## The density as a selection criterion for crystals of space group C222

Target: a density of 5.552 g/cm³, within 0.200 g/cm³, among 10 crystals of space group C222. Method: PET-MAD-S 1.6 in UPET, one candidate per run.

The mean atomic mass of each candidate is already known and is listed below.

```
candidate   mean atomic mass (u)
Ti8SeC2S                    43.2
V2WGe6                      80.2
HfSn3O8                     55.2
Sc4GeSnTe8                  99.4
Hf3TiSi8                    67.3
CuAgSn8                    112.1
Zr3HfO8                     48.3
SiGeSn2                     84.5
Ta2WGe6                    109.1
Nb2WGe6                     89.5
```

For crystals of space group C222, earlier results suggest that the mean atomic mass and the density mostly rise together. Candidates with a higher mean atomic mass are therefore expected to have a higher density.

The first candidate is Ti8SeC2S, with a density of 4.540 g/cm³.

The result lies below the target, which points to a higher mean atomic mass. The next candidate is HfSn3O8, with 55.2 u, and it gives 6.663 g/cm³.

The straight line through the two latest results reaches the target at a mean atomic mass near 48.9 u, so Zr3HfO8, at 48.3 u the nearest remaining choice, is calculated next. It gives 5.614 g/cm³.

This value satisfies the tolerance, and the search among the crystals stops with this one.